At which strain along [11-20] under uniaxial stress does the volume per atom of Si3Ge5 (P3m1) reach 22.475 Å³, within 0.004 Å³? I answer this question with CHGNet 0.3.0 calculations in the chgnet package. The settings at which I am able to carry out runs are -2.4, -1.6, -0.8 and 0 %.

At 0 % the calculation gives 22.501 Å³.

My result is too high at this point. Since stretching a crystal usually gives it more volume, the next setting should be −1.6 %. It gives 22.444 Å³.

A straight line through the last two runs reaches the target at about −0.73 %. The nearest setting available is −0.8 %, which gives 22.474 Å³.

That is close enough to the target of 22.475 Å³, and I stop after three runs.